### The effective electron mass of Ti3Bi4O12 (C2/m) as a function of biaxial strain in the (001) plane

The question is at which biaxial strain in the (001) plane the effective electron mass of Ti3Bi4O12 (C2/m) reaches 0.437 mₑ, within 0.004 mₑ. Calculations with LDA in CP2K answer it. All structures were first relaxed with PBE and then used for these calculations. Calculations are available only at -0.8, 0, +0.8 and +1.6 %, so the answer must be chosen from these settings.

A first calculation at 0 % yields 0.426 mₑ.
With the value below the target and no slope available from one run, a second run is made at +1.6 %, giving 0.596 mₑ.
The target lies between the results at 0 % and +1.6 %, so the next run is at +0.8 %, between them. It gives 0.444 mₑ.
The search ends without a match. Neighbouring settings 0 % and +0.8 % give results on either side of 0.437 mₑ, neither within the tolerance. Of the two, +0.8 % comes closest with 0.444 mₑ. Interpolating linearly between them gives about +0.49 % for the target.